The strain along [100] under uniaxial stress is sought at which the transverse strain of TiSi2 (Fddd) comes to −0.10 %, to within 0.02 %. Runs use optB88-vdW with CP2K 2026.2. The entries for this crystal cover -1.5, -0.75, +0.75 and +1.5 % and no other settings.

A first calculation at −0.75 % yields 0.12 %. The current result is too high, and a crystal that is stretched in one direction usually shrinks across it. The search therefore moves to +0.75 %. This gives −0.11 %. The result lies within the tolerance, and the search stops here. Interpolating between runs gives about +0.685 % for exactly −0.10 %.